Using the unnamed code with PBEsol, we calculate the maximum zone-centre phonon frequency without LO shift of one candidate at a time until one of the 13 crystals that contain caesium comes within 30 cm⁻¹ of 204 cm⁻¹. Before starting, it helps to look at what is already known. The bulk modulus of each candidate has been calculated before and is given below.

| candidate | structure | bulk modulus (GPa) |
|---|---|---|
| Cs2SeBr6 | Fm-3m | 12 |
| Cs2InCuO2 | C2/m | 13 |
| Cs2TaNbO6 | P4/mmm | 187 |
| Cs3NbO8 | I-42m | 30 |
| ThCs2F6 | P-62m | 44 |
| CsInS2 | I4/mcm | 24 |
| Cs2PdC2 | P-3m1 | 33 |
| Cs4TiGeCl12 | R-3m | 11 |
| Cs2Ge2O3 | R-3m | 28 |
| Cs2HfI6 | Fm-3m | 11 |
| CsCr2P2 | I4/mmm | 40 |
| Cs2NaCuO2 | C2/m | 11 |
| Cs5RbBr6 | P-3m1 | 13 |

Earlier results for crystals that contain caesium suggest a trend: a higher bulk modulus usually comes with a higher maximum zone-centre phonon frequency without LO shift. The choice of candidates follows this trend. Our first calculation is for Cs2HfI6, with a result of 151 cm⁻¹. Too low. We therefore choose Cs2InCuO2, with a higher bulk modulus of 13 GPa, and obtain 554 cm⁻¹. The result is above the target, so the next candidate should have a lower bulk modulus. We take Cs2SeBr6, whose bulk modulus is 12 GPa, and get 218 cm⁻¹. This result agrees with 204 cm⁻¹ within the tolerance, and the search ends with this crystal after three runs.